Here the task is to find which volume per atom gives VH2 (fluorite) a pressure of -1 GPa, within 2 GPa, and r2SCAN calculations in VASP do the work. We're limited here, because the only settings available for a run are 4.951, 5.752, 5.936, 6.119, 6.486 and 6.731 Å³.

Beginning at 4.951 Å³, the result is 61 GPa. What we have so far is too high. Physics helps here: a smaller volume means a higher pressure. Following that, the next setting is 5.752 Å³, and it gives 14 GPa. From the last two runs, a straight line suggests about 6.01 Å³. So 5.936 Å³ is next, being the nearest we have, and it comes out at 6 GPa. The linear estimate from the last two runs is about 6.10 Å³. We take 6.119 Å³, as close as we can get, which gives 0 GPa. This lands close enough to -1 GPa, so we are done after four runs.